## Setting the mean nearest-neighbour distance of CdSn4S5 (I4/mmm) by varying the biaxial strain in the (001) plane

The task is to find the biaxial strain in the (001) plane at which CdSn4S5 (I4/mmm) has a mean nearest-neighbour distance of 2.737 Å, to within 0.003 Å. Each run uses vdW-DF-C09 in SIESTA. Runs can only be done at -0.75, 0, +0.75 and +1.5 %. Nothing in between is available.

Starting at 0 %, the calculation returns 2.743 Å. Too high so far, and one run alone gives no direction. At +1.5 %, the second run yields 2.718 Å. With the target bracketed by 0 % and +1.5 %, the next setting is +0.75 %. The result is 2.729 Å. Between the neighbouring settings 0 % and +0.75 % the result passes 2.737 Å, yet neither lands within the tolerance. 0 % is nearer, at 2.743 Å. By straight-line interpolation, the target would be reached at about +0.32 %.

For reference, the runs are collected here in the order in which they were carried out.

<table>
<tr><th>strain (%)</th><th>mean nearest-neighbour distance (Å)</th></tr>
<tr><td>0</td><td>2.743</td></tr>
<tr><td>1.5</td><td>2.718</td></tr>
<tr><td>0.75</td><td>2.729</td></tr>
</table>